The goal is a volume per atom of 16.04 Å³ for Al9Ir2 (P2_1/c), within 0.02 Å³. We look for the strain along [001] under uniaxial stress that gives it. The runs use PBE in CP2K. The catch is that runs exist for -3.6, -2.4, -1.2 and 0 % and for nothing in between.

We start at 0 %. The result is 16.41 Å³. Right now we are too high. From physics, stretching a crystal usually gives it more volume. So the next run should use -2.4 %. That run gives 16.17 Å³.

Draw a straight line through the last two runs. It hits the target at about -3.7 %. The nearest setting we can use is -3.6 %, and it gives 16.05 Å³. This meets the target 16.04 Å³ within the tolerance. No more runs are needed.